The aim is to find the strain along [010] under uniaxial stress at which the volume per atom of Al2Ga3InN6 (Cm) reaches 12.10 Å³, to within 0.01 Å³. The volume per atom is calculated with PBE in the unnamed code. Calculations are available only at the following settings: -1, 0, +1 and +2 %.

The search begins at -1 %, which gives 11.97 Å³.
It is known that stretching a crystal usually gives it more volume. With the current value too low, the next run therefore uses +1 % and returns 12.10 Å³.
The result agrees with the target of 12.10 Å³ within the tolerance, so the search stops here.